# Finding a crystal with a specified volume per atom among crystals of three elements

A volume per atom of 28.117 Å³, with a tolerance of 0.600 Å³, is to be found among 10 crystals of three elements. Each candidate is calculated separately with revTPSS in VASP 6.6.1.

The mean atomic mass is already known for every candidate and is listed below.

| candidate | mean atomic mass (u) |
|---|---|
| TiNbC2 (P4/mmm) | 41.2 |
| Fe2CoPb (F-43m) | 94.5 |
| CdSnAs2 (I-42d) | 95.2 |
| HfWO5 (I4mm) | 63.2 |
| LiPtF6 (R-3) | 39.5 |
| In5Sb4As (R3m) | 113.6 |
| TiGaNi2 (Heusler) | 58.7 |
| In2PN (P-4m2) | 68.7 |
| YCuAs2 (P4/nmm) | 75.6 |
| Si2PbC3 (P3m1) | 49.9 |

Among crystals of three elements, mean atomic mass and volume per atom mostly rise together according to earlier results. This trend was used to pick the next candidate.

1. A first calculation for In5Sb4As yields 33.791 Å³.
2. Too high a value is obtained, so the search moves to a lower mean atomic mass. CdSnAs2, at 95.2 u, gives 28.460 Å³.

With the target of 28.117 Å³ matched within tolerance, the search ends at this crystal after two runs.